Biaxial strain in the (010) plane as a control on the mean nearest-neighbour distance of ZrTa2Si6 (C222)

At which biaxial strain in the (010) plane does the mean nearest-neighbour distance of ZrTa2Si6 (C222) reach 2.55 Å, within 0.01 Å? I answer this question with calculations using SevenNet-l3i5 in SevenNet 0.13.0. The available data are limited to the settings -2.4, -1.6, -0.8 and 0 %.

A first calculation at 0 % yields 2.59 Å. The value so far is too high. Since stretching a crystal usually moves its atoms apart, I move to −0.8 %, which gives 2.58 Å. Since the last change brought the value closer but not close enough, I went further, to −1.6 %, where the result is 2.57 Å. I continued in the same direction, to −2.4 %, since the previous step had not gone far enough. The result there is 2.55 Å. That is close enough to 2.55 Å, and the search is complete.